### On the dependence of the change in volume per atom of BaSnO3 (R-3) on pressure

This section determines the pressure at which BaSnO3 (R-3) attains a change in volume per atom of -6.5 %, within 0.9 %, using PBEsol calculations carried out in Quantum ESPRESSO. Calculations are available at 5, 10, 15 and 20 GPa and at no other settings.

The search opens with a run at 5 GPa, which gives -4.7 %. The first run was placed at one end of the range of settings, and its result came out too high. Only settings on one side are left to try, so the search moves to 10 GPa, which gives -9.0 %. Both 5 GPa and 10 GPa, adjacent in the list of settings, give results on opposite sides of the target of -6.5 %, and neither is close enough. The nearer is 5 GPa, with -4.7 %. Interpolating linearly between them gives about 7.1 GPa.